### Search for a specific Young's modulus among crystals that contain arsenic

Which of the 14 crystals that contain arsenic has a Young's modulus within 2.0 GPa of 57.8 GPa? I calculated the candidates in turn with PET-OMAD-S, using UPET 0.3.1.

The table below gives the volume per atom of the candidates, taken from earlier calculations.

```
candidate      structure  volume per atom (Å³)
Ga4SbAs2P             Cm                 23.35
Al6As5P             P3m1                 22.47
GaInAs2             P3m1                 25.50
Al2Ga4As3P3         P3m1                 21.46
Al2In4SbAs5           Cm                 27.32
Al4Ga2As3N3         P3m1                 16.15
NaZnAs            P4/nmm                 19.99
Al10Sb5As2P3          Pm                 24.95
Ga6AsP5             C222                 20.51
BaLiAs             P-6m2                 26.31
GaTlAsP              R3m                 24.90
Al2GaIn2SbAs4         Cm                 26.06
Ga2In2Sb3As          R3m                 30.05
Nb5VAs2            P-4m2                 15.96
```

The choice of the next candidate is guided by earlier results for crystals that contain arsenic, in which a larger volume per atom mostly coincided with a lower Young's modulus.

For the first candidate, Ga6AsP5, the Young's modulus comes out as 109.4 GPa. The value is too high. Moving to a larger volume per atom, the next candidate was Al2GaIn2SbAs4, with 26.06 Å³, and it gave 73.6 GPa. A linear estimate from the last two points places the target near a volume per atom of 28.51 Å³. The closest remaining candidate is Al2In4SbAs5, at 27.32 Å³, which yielded 68.0 GPa. A linear estimate from the last two results points to a volume per atom near 29.62 Å³. The closest remaining candidate is Ga2In2Sb3As, at 30.05 Å³, which gives 56.6 GPa. This crystal is therefore the one that was sought.